Using PBEsol in VASP, runs at several settings of biaxial strain in the (001) plane are made until the maximum zone-centre phonon frequency without LO shift of Li2CN2 (I4/mmm) lies within 0.7 cm⁻¹ of 2058.2 cm⁻¹. Results can be obtained for -1, -0.5, 0, +0.5 and +1 %, and for no other settings.

A first calculation at 0 % yields 2062.2 cm⁻¹. Too high so far. A second run at -0.5 %, needed to see the direction, gives 2065.8 cm⁻¹. Next comes +0.5 %, the available setting nearest to +0.56 %, where a straight line through the last two runs reaches the target. It gives 2058.7 cm⁻¹. That result is close enough to the target of 2058.2 cm⁻¹, and the search stops after three runs.